Which of 11 sheets that contain vanadium has a work function of 4.99 eV, within 0.03 eV? To answer this, candidates are calculated one after another using PBEsol in VASP 6.6.1.

The candidates and their mean nearest-neighbour distance, as obtained in earlier calculations, are tabulated below.

| candidate | mean nearest-neighbour distance (Å) |
|---|---|
| VCrI6 | 2.694 |
| VSbTe4 | 2.725 |
| VMoSe4 | 2.474 |
| VSnSe3S | 2.444 |
| Zr2V2Se5S3 | 2.476 |
| VPtSe4 | 2.496 |
| VTeSe | 2.522 |
| V3SnS8 | 2.378 |
| TaV2S6 | 2.358 |
| V2SiO2 | 1.902 |
| VSbSe4 | 2.516 |

In earlier work on sheets that contain vanadium, those with a larger mean nearest-neighbour distance were mostly found to have a smaller work function. Candidates are picked with this in mind.

VSbSe4 is taken first, and its work function is 5.25 eV.

With the value above the target, a candidate with a larger mean nearest-neighbour distance is needed, and VSbTe4 (2.725 Å) gives 4.98 eV.

This crystal is therefore the one being looked for.